**Determination of the strain along [001] under uniaxial stress required for a given uniaxial stress of YNi2Si2 (I4/mmm)**

For YNi2Si2 (I4/mmm), the strain along [001] under uniaxial stress is sought at which the uniaxial stress equals 2.9 GPa within a tolerance of 0.3 GPa. The calculations use PBEsol in Quantum ESPRESSO. At settings other than -2, -1, +1 and +2 %, no runs could be done.

The search begins at -2 %, where the result is -3.6 GPa. It is known that more stretching needs more tensile stress. With the current value too low, the search therefore moves to -1 %, where the result is -1.7 GPa.

Drawing a straight line through the two most recent results gives an estimate of about +1.4 %. At the nearest available setting, +1 %, the value is 1.5 GPa. A linear estimate from the last two results places the target near +1.9 %. The run is made at +2 %, the closest available setting, and yields 2.8 GPa. Since this value satisfies the tolerance, the search terminates after four runs.